The question considered here is which of 13 crystals that contain hafnium reaches a longitudinal speed of sound of 4.4 km/s to within 0.1 km/s. Calculations in UPET 0.3.1 with PET-OMat-S address it, candidate by candidate. The mean nearest-neighbour distance of each candidate is known from earlier calculations and is listed in the following table.

| candidate | structure | mean nearest-neighbour distance (Å) |
|---|---|---|
| Zr2HfTiN4 | Cm | 2.22 |
| Hf6Ga2Re | P-62m | 2.83 |
| Hf3CN2 | Cmmm | 2.28 |
| Hf2SiC3 | Cm | 1.88 |
| HfVO4 | I4_1md | 1.97 |
| Hf2RuWN4 | Pmmm | 2.21 |
| HfWSi4 | Amm2 | 2.57 |
| Hf5TiN6 | P2/m | 2.23 |
| Hf2Nb2CN3 | Pm | 2.21 |
| ZrHfN2 | P-3m1 | 2.27 |
| HfAg3 | P6_3/mmc | 2.94 |
| NaLiHfWO6 | R3 | 2.02 |
| ZrHf3Mn8 | P3m1 | 2.57 |

Among crystals that contain hafnium, a larger mean nearest-neighbour distance has generally been found to accompany a lower longitudinal speed of sound in earlier results. The selection of candidates is guided accordingly.

The first candidate is Zr2HfTiN4, with a longitudinal speed of sound of 7.0 km/s.

Since the result exceeds the target, the next candidate is chosen with a larger mean nearest-neighbour distance. This is HfAg3, with a mean nearest-neighbour distance of 2.94 Å, and its calculation yields 3.6 km/s.

The straight line defined by the last two results reaches the target at a mean nearest-neighbour distance of approximately 2.77 Å. The next calculation is therefore made for Hf6Ga2Re, whose mean nearest-neighbour distance of 2.83 Å is closest, and gives 3.6 km/s.

This value is too low, so a crystal with a smaller mean nearest-neighbour distance is considered next: ZrHf3Mn8, whose mean nearest-neighbour distance is 2.57 Å. It gives 4.4 km/s.

The result matches the target of 4.4 km/s within the tolerance, so this crystal is identified as the one sought.